Among 14 crystals of space group C2/m, the one with a minimum direct gap of 1.949 eV, within 0.200 eV, was sought. The minimum direct gap was calculated for one candidate at a time at the PBEsol level with SIESTA 5.4.2.

The following table lists the candidates together with their volume per atom, taken from earlier calculations.

```
candidate    volume per atom (Å³)
Zr3Si2O10                   11.45
Sr2TaInO6                   13.40
TiPt2SnS8                   20.27
Y2Sc2AlN5                   11.99
Ga2In2SiO8                  12.27
LaMg2TaO6                   13.46
Y3Ga2N5                     12.90
ZrHf2GeO8                   10.56
Na5LiF6                     11.75
ScAlO3                      10.35
Sn2Pb2Te3Se                 31.48
Mg3ZnSe4                    20.19
HfCdO3                      13.50
LaCO                        16.89
```

Candidates were selected with the help of earlier results for crystals of space group C2/m, which show that a larger volume per atom mostly coincides with a smaller minimum direct gap. The first candidate was Ga2In2SiO8, for which a minimum direct gap of 1.554 eV was obtained. This result is too low, so a crystal with a smaller volume per atom was chosen next: ZrHf2GeO8, whose volume per atom is 10.56 Å³. It gave 1.814 eV. Agreement within the tolerance was thereby obtained, and the search among the crystals was ended after two runs.